# Search over the pressure for a target mean nearest-neighbour distance of ZnSe (zinc blende)

Calculations with PBEsol in VASP were used to establish the pressure at which ZnSe (zinc blende) attained a mean nearest-neighbour distance of 2.4300 Å, with a tolerance of 0.0010 Å. The grid of settings comprised 0, 0.5, 1 and 2 GPa only.

The first run, at 2 GPa, gave 2.4184 Å. The result was too low. It is known that pressure usually brings the atoms closer together. The search therefore moved to 1 GPa, and this run gave 2.4294 Å. This lay close enough to the target of 2.4300 Å, and the search stopped after two runs.